I looked for the strain along [001] under uniaxial stress at which CuSe (Cmcm) has a density of 5.980 g/cm³, allowing 0.005 g/cm³ either way, and used r2SCAN in VASP 6.6.1 for every run. The settings are limited to 0, +0.75, +1.5 and +2.25 %, so any run has to use one of them.

I started at 0 %, which gave 6.020 g/cm³. The current value is too high. Stretching a crystal usually lowers its density, so I chose +1.5 % as the next setting. It gave 5.950 g/cm³. Drawing a straight line through the last two results, I expected the target near +0.86 %. The closest setting I could use was +0.75 %, which gave 5.983 g/cm³. This run meets the target. The answer is +0.75 %, with 5.983 g/cm³, found in three runs.